The task is to find one of 10 crystals of space group Cm that contain nitrogen whose band gap is 4.93 eV, within 0.20 eV. The band gap is obtained from calculations with SCAN in VASP, made for a single candidate at a time. All structures had first been relaxed with PBEsol, and the present calculations were carried out on these relaxed structures.

Each candidate's mean atomic mass is known beforehand, as the following table shows.

| candidate | mean atomic mass (u) |
|---|---|
| TiTaNb5N7 | 56.5 |
| TiCrCN | 31.5 |
| InB2SbN2 | 47.7 |
| AlBN2 | 16.5 |
| In4N3Cl3 | 60.8 |
| TiMoCN | 42.5 |
| Ta5NbN3 | 115.5 |
| SiGeN2O | 28.9 |
| YAlGaN3 | 37.9 |
| In4BrN3Cl2 | 65.2 |

Earlier results for crystals of space group Cm that contain nitrogen show that those with a higher mean atomic mass mostly have a smaller band gap. This guides the choice among the candidates.

1. The search starts with SiGeN2O, and the result is 4.08 eV.
2. The value is below the target, and the next candidate is therefore AlBN2, whose mean atomic mass of 16.5 u is lower. Its result is 4.80 eV.

With this value inside the tolerance, the crystal in question has been found.